Finding the pressure at which GaSe (P6_3/mmc) reaches a target density

We want the pressure at which GaSe (P6_3/mmc) has a density of 4.8 g/cm³. A tolerance of 0.1 g/cm³ is allowed. The runs use PBE+D3(BJ) in the unnamed code. Runs are possible only at -1, 0, 1.8, 4.2, 9, 18, 30, 45 and 60 GPa.

At 0 GPa, the first run gives 5.0 g/cm³. The value so far is too high. Since pressure raises the density, the next setting is -1 GPa. It gives 4.8 g/cm³. Close enough. The search stops after two runs.